The aim is to find, among 13 crystals of space group P3m1, one with a mean nearest-neighbour distance of 2.5565 Å ± 0.0200 Å. Candidates are calculated one by one with PBE+D3(BJ) in VASP 6.6.1. The table below gives the known mean atomic mass for each candidate.

\begin{tabular}{lr}
\hline
candidate & mean atomic mass (u) \\
\hline
PtW2S6 & 84 \\
Ta2TeSe3 & 121 \\
GaHgSeS & 95 \\
GaCuTeSe & 85 \\
WSeS & 98 \\
TaNbSeS3 & 75 \\
ZnCdNCl & 57 \\
Ta2SeO3 & 81 \\
Al2Tl2Se3S & 91 \\
NbBiBr & 127 \\
Ga2Tl2Se3S & 102 \\
ScAuSe2 & 100 \\
NbW3Se2S6 & 83 \\
\hline
\end{tabular}

In earlier results for crystals of space group P3m1, mean atomic mass and mean nearest-neighbour distance mostly rise together. We pick candidates with this in mind.

We start with Ta2SeO3, which gives 2.1776 Å. The value is below the target, so we pick a higher mean atomic mass. Ta2TeSe3 has 121 u and gives 2.6277 Å. The result exceeds the target. We move to Ga2Tl2Se3S, with a lower mean atomic mass of 102 u, and get 2.5752 Å. This meets the target. Ga2Tl2Se3S gives 2.5752 Å. The search took three runs.